The aim was a lattice parameter c of 3.57 Å for CoBC (P-6m2), within 0.01 Å, by varying the pressure. Calculations used PBE in VASP. Only 0, 1.5, 3 and 6 GPa are available as settings for the runs.

We started at 0 GPa. This gives 3.59 Å. It is known that pressure usually shortens the lattice parameters. The result so far was too high, so the next setting was 3 GPa. This gave 3.55 Å. A straight line through the last two runs reaches the target at about 1.5 GPa. The nearest available setting is 1.5 GPa, which gives 3.57 Å. This meets the target within the tolerance. The search required three runs.